Finding the share of Sr replaced by Pb at which SrTe (rock salt) reaches a target band gap

The question addressed here is which share of Sr replaced by Pb brings the band gap of SrTe (rock salt) to 0.61 eV, to within 0.04 eV, and it is answered by a series of LDA calculations with PySCF. As a preliminary step, the crystal structures had been relaxed with PBEsol, and these structures were then used unchanged. Runs are available at 0, 25, 50, 75 and 100 % and at no other setting.

The first run, at 25 %, gives 1.00 eV. The first value is above the target, and to learn which direction to take, we perform a second run at 50 %, where the result is 0.81 eV.

Drawing a straight line through the two most recent results, we estimate that the target is reached near 76 %. We therefore run at 75 %, the closest available setting, and obtain 0.60 eV. Since this falls inside the tolerance, the search ends, after three runs in total.